Calculations with vdW-DF-cx in SIESTA, one candidate at a time, are used to find which of 9 crystals that contain aluminium has a band gap of 1.16 eV, within 0.06 eV. The crystal structures used here had been relaxed beforehand with PBE.

We already know the mean atomic mass of all candidates:

| candidate | structure | mean atomic mass (u) |
|---|---|---|
| AlIn4As4P | Cm | 81.69 |
| Al2NiRu | P4/mmm | 53.43 |
| Al2O3 | C2/m | 20.39 |
| Sc5AlN6 | P31m | 27.98 |
| Al7As4P3 | C2 | 41.53 |
| Y2Al2BN5 | R3m | 31.26 |
| Cr2AlC | P6_3/mmc | 35.75 |
| Al2Cu3Pt3 | R-3m | 103.73 |
| GaAlSb2 | Cm | 85.06 |

For crystals that contain aluminium, earlier results suggest that the band gap tends to be smaller when the mean atomic mass is higher. We let this guide the search.

For the first candidate, Al2NiRu, we obtain a band gap of 0.00 eV. We are below the target, so we move to Y2Al2BN5, with a lower mean atomic mass of 31.26 u. Its result is 1.23 eV. From a straight line through the last two results we estimate a mean atomic mass of 32.52 u. The nearest candidate left is Cr2AlC, with 35.75 u, giving 0.00 eV. At this point the search stops without a match. From the results so far and the rule that guided the search, the crystal we want should have a mean atomic mass between 31.26 u and 35.75 u, yet none of the untried candidates falls in that range. The closest result came from Y2Al2BN5, with 1.23 eV.